Target: a band gap of 1.017 eV (tolerance 0.020 eV) for In2O3 (R-3c), adjusted through the biaxial strain in the (0001) plane. Method: PBEsol, VASP. The computed settings are restricted to -2, -1, 0, +1 and +2 %.

At 0 %, the first calculation yields 1.128 eV.

The value is too high. To determine the direction of change, a second run at +2 % was made, which gives 0.899 eV.

Drawing a straight line through the last two points places the target at about +1.0 %. The run at +1 %, the nearest available setting, gives 1.019 eV.

With this result inside the tolerance, the search is complete. It required three runs.